The question was at which biaxial strain in the (001) plane the mean nearest-neighbour distance of ZnCdCu4Sn2S8 (C2) reached 2.370 Å, within 0.002 Å. I answered it with calculations using PET-OMat-S in UPET. Runs were possible at -2, -1, 0, +1 and +2 % and at no other settings.

The first run, at 0 %, gave 2.351 Å. Since stretching a crystal usually moves its atoms apart and the current value was too low, the next run went to +1 %. That run gave 2.361 Å.

From a linear estimate based on the last two runs, the target lay at about +1.9 %. I used +2 %, the nearest setting available, and got 2.369 Å. That was within the tolerance of the target, so the search stopped there.

For reference, these were all the runs, in the order they were done:

```
strain (%)	mean nearest-neighbour distance (Å)
0	2.351
1	2.361
2	2.369
```